The question here is which biaxial strain in the (010) plane gives Al2Ga2SbAs3 (Cm) a volume per atom of 25.34 Å³, within 0.04 Å³, and we settled it with MACE-MPA-0 calculations in MACE. The available runs are restricted to 0, +0.75, +1.5 and +2.25 %, and intermediate settings were not computed.

Starting at 0 %, we obtain 24.87 Å³. Given that stretching a crystal usually gives it more volume, a value that is too low points toward +0.75 %, and the run there gave 25.11 Å³. By a linear estimate from the last two results the target lies near +1.47 %, so the next run was at +1.5 %, the closest available, giving 25.36 Å³. The result falls within the tolerance, so no further runs are needed. In total the search took three runs.